Finding the biaxial strain in the (0001) plane that gives NaRhO2 (R-3m) a chosen volume per atom

This section looks for the biaxial strain in the (0001) plane that gives NaRhO2 (R-3m) a volume per atom of 10.47 Å³, allowing a tolerance of 0.03 Å³. The calculations were carried out with PBEsol in VASP 6.6.1. Only a fixed set of settings was available for the calculations, namely -4.5, -3, -1.5 and 0 %, so the answer has to be one of these.

The search began with a run at 0 %, giving 10.71 Å³. It is known that stretching a crystal usually gives it more volume. As the result up to this point was too high, this pointed towards -1.5 %, which gave 10.54 Å³. This is closer but still short of the target, so I moved further in the same direction to -3 %, which gives 10.38 Å³. The search found no setting within the tolerance. The results for -3 % and -1.5 %, which are neighbours, lie on either side of the target of 10.47 Å³. Of these, -1.5 % is closer, with 10.54 Å³. By linear interpolation, the target would be reached at about -2.2 %.